**Choosing the biaxial strain in the (11-20) plane at which Li2Mn3CdO8 (R-3m) attains a required density**

At which biaxial strain in the (11-20) plane does the density of Li2Mn3CdO8 (R-3m) reach 4.235 g/cm³, to within 0.020 g/cm³? Calculations with PBE in the unnamed code are used to find out. Calculations can be run only at the following settings: -3, -1.5, 0, +1.5 and +3 %.

A first calculation at 0 % yields 4.334 g/cm³. The current value is too high. It is known that stretching a crystal usually lowers its density, so the appropriate next step is +3 %, for which the value is 4.139 g/cm³. A linear estimate from the last two runs puts the target at roughly +1.5 %. We therefore run at +1.5 %, the closest available setting, and obtain 4.235 g/cm³. The result falls within the tolerance, so no further runs are needed. In all, three runs were made.